To find the strain along [1-100] under uniaxial stress that brings the volume per atom of GaInO3 (R-3) to 11.60 Å³ (within 0.01 Å³), a series of PBE calculations was run in VASP 6.6.1. Only the following settings can be checked: -2.4, -1.6, -0.8 and 0 %.

First, at 0 %: 11.63 Å³. At this stage the value is too high. Given that stretching a crystal usually gives it more volume, -0.8 % is the setting to try. It returns 11.60 Å³. That is within tolerance of the target, so the search stops here.